This search looks among 12 films that contain tin for one whose surface energy equals 1.340 J/m², within 0.070 J/m². Candidates are calculated one after the other with PET-OMat-S in UPET.

Earlier calculations provide the mean nearest-neighbour distance for every candidate, as shown in the following table.

| candidate | crystal structure | film | mean nearest-neighbour distance (Å) |
|---|---|---|---|
| AgSn2(111) | fluorite | 3.9 Å | 2.893 |
| Ti2SnBrN3(110) | P4/mmm | 6.5 Å | 2.179 |
| Sn2Pb3S5(010) | C2/m | 6.3 Å | 2.683 |
| CuSn(10-10) | NiAs type | 10.9 Å | 2.611 |
| HfTiNi2Sn2(110) | Pmn2_1 | 7.6 Å | 2.512 |
| Mn3Sn(0001) | P6_3/mmc | 8.6 Å | 2.574 |
| Cs2SnI4Br2(110) | Imm2 | 6.9 Å | 3.029 |
| MnAl2ReSn2(001) | P-4m2 | 6.1 Å | 2.687 |
| Nb4Sn3(101) | I4/mmm | 7.0 Å | 2.775 |
| TaSi2SnC2(11-20) | P3m1 | 4.7 Å | 1.998 |
| Ni3Sn(0001) | P6_3/mmc | 8.4 Å | 2.548 |
| InSn(010) | C2/m | 11.3 Å | 3.050 |

The choice of candidates is guided by earlier results for films that contain tin: there, a larger mean nearest-neighbour distance mostly comes with a lower surface energy. Starting with MnAl2ReSn2(001), the calculated surface energy is 0.726 J/m². Since the value is too low, a candidate with a smaller mean nearest-neighbour distance is chosen next. This is HfTiNi2Sn2(110), whose mean nearest-neighbour distance is 2.512 Å, and its result is 1.916 J/m². From the last two points, a straight line predicts a mean nearest-neighbour distance of roughly 2.597 Å. The nearest remaining crystal is CuSn(10-10), with 2.611 Å. It yields 0.694 J/m². The last two results, joined by a straight line, meet the target at a mean nearest-neighbour distance of about 2.559 Å. Of the remaining crystals, Ni3Sn(0001) (2.548 Å) is closest. It gives 1.397 J/m². This crystal is the one that was looked for, so the search ends here.